At which share of As replaced by P does GaAs (zinc blende) attain a bulk modulus of 83.08 GPa, to within 0.70 GPa? This was determined from PBEsol calculations performed with VASP. Calculations are available only at the following settings: 0, 25, 50, 75 and 100 %.

An initial calculation at 25 % yields 73.36 GPa. The value falls short of the target. To establish the direction of change, a second calculation was performed at 75 %, yielding 81.22 GPa.

Continuing in the same direction, the calculation at 100 % gives 84.75 GPa. The search ends without a setting that meets the tolerance. The target of 83.08 GPa falls between the results obtained at 75 % and 100 %, which are adjacent among the available settings. The nearest value, 84.75 GPa, belongs to 100 %. A straight line between the two results would reach the target at about 88 %.